## A search among crystals that contain tin for a prescribed transverse speed of sound

The target is a transverse speed of sound of 1.1 km/s, within 0.1 km/s, among 11 crystals that contain tin. The transverse speed of sound is obtained for one candidate at a time from MACE-MPA-0 calculations in MACE.

The volume per atom of each candidate is known from earlier calculations and is listed below.

| candidate | volume per atom (Å³) |
|---|---|
| InCuSnBi (P3m1) | 26.4 |
| HfSnTe4 (I-4) | 39.6 |
| YMn6Si2Ge2Sn2 (P6/mmm) | 15.4 |
| InCuSnO4 (Imma) | 13.3 |
| CdSnAsP (R3m) | 27.9 |
| Ni3Ag3Sn2 (P4mm) | 16.2 |
| Mg4SiSn3N8 (P3m1) | 13.5 |
| Ba4Zr3SnO12 (P4/mmm) | 15.3 |
| SnS (rock salt) | 25.1 |
| GeSnS4 (P222_1) | 27.3 |
| SnPbBi2O6 (R-3) | 17.1 |

Within crystals that contain tin, earlier results show a lower transverse speed of sound mostly accompanying a larger volume per atom, which guides the selection.

Starting with Ni3Ag3Sn2, the calculation gives a transverse speed of sound of 1.7 km/s.

Since the value is too high, a candidate with a larger volume per atom follows, namely SnS with 25.1 Å³. The calculation gives 2.1 km/s.

Against the rule of thumb, SnS lies further from the target than the previous candidate. The volume per atom alone therefore does not determine the result, and the search proceeds. As the value exceeds the target, the next candidate is chosen with a larger volume per atom. This is HfSnTe4 (39.6 Å³), which yields 1.1 km/s.

This crystal is therefore the one sought, and the search ends.